## Selecting a crystal by effective electron mass from crystals of space group I-4m2

Of 9 crystals of space group I-4m2, one is sought whose effective electron mass comes to 0.329 mₑ, within 0.010 mₑ. Each candidate is calculated in turn with PBE in VASP 6.6.1.

The band gap of each candidate is known from earlier calculations and is listed below.

| candidate | band gap (eV) |
|---|---|
| AlTlH4 | 2.367 |
| B8BiSb3As4 | 0.761 |
| Al2Ga3P5 | 1.569 |
| Ga2TlP3 | 0.332 |
| Cd5Te3Se2 | 0.429 |
| Al2Ga3N5 | 2.298 |
| Al2Ga3As5 | 0.725 |
| Al3Sb2As | 0.879 |
| Zn5Te2SeS2 | 0.908 |

Earlier results for crystals of space group I-4m2 show that those with a larger band gap mostly have a larger effective electron mass. This guides the choice among the candidates.

Starting with Al3Sb2As, the result is 0.103 mₑ.

This is too low, so the next candidate has a larger band gap: Al2Ga3N5, at 2.298 eV. It gives 0.211 mₑ.

To raise the result, a crystal with a larger band gap is taken: AlTlH4 (2.367 eV). Its result is 0.446 mₑ.

No untried candidate has a band gap between 2.298 eV and 2.367 eV, the range in which the results and the search rule place the wanted crystal. The search therefore stops without a find. Of the crystals computed, AlTlH4 came closest, at 0.446 mₑ.